## Crystals that contain silicon: search by minimum optical phonon frequency

Problem: which of 13 crystals that contain silicon has a minimum optical phonon frequency of 132.64 cm⁻¹ within 6.00 cm⁻¹? The minimum optical phonon frequency is calculated one candidate at a time with PBEsol in GPAW.

Values of bulk modulus for the candidates, from earlier calculations:

| candidate | bulk modulus (GPa) |
|---|---|
| WSiGe (I4mm) | 213 |
| TiSiC2 (R3m) | 190 |
| Si2GeSnC2 (Imm2) | 121 |
| VRuSi (half-Heusler) | 197 |
| Ag2SiTe3 (Cmc2_1) | 50 |
| ZrIrSi3 (I4mm) | 161 |
| Si3GeSn2 (Imm2) | 68 |
| ZrSiN2F2 (Fdd2) | 144 |
| TiCrSi2 (Imm2) | 172 |
| Si7Sn (I-42m) | 85 |
| Si2P2S (Cmc2_1) | 41 |
| ZnSiN2 (P3m1) | 185 |
| Si3PbC4 (Pmm2) | 186 |

For crystals that contain silicon, earlier results indicate that the minimum optical phonon frequency is mostly higher where the bulk modulus is higher. The search uses this as a guide.

Run 1: Si3GeSn2, 55.85 cm⁻¹. The result falls short of the target. The next candidate has a higher bulk modulus: ZrIrSi3 (161 GPa), giving 84.26 cm⁻¹. Since the value lies below the target, WSiGe is chosen for its higher bulk modulus of 213 GPa. It yields 186.55 cm⁻¹. From a straight line through the two latest results, the bulk modulus sought is about 186 GPa, so Si3PbC4, whose bulk modulus of 186 GPa is nearest among those remaining, is calculated next. It gives 132.74 cm⁻¹. This crystal is the one sought, and the search ends after four runs.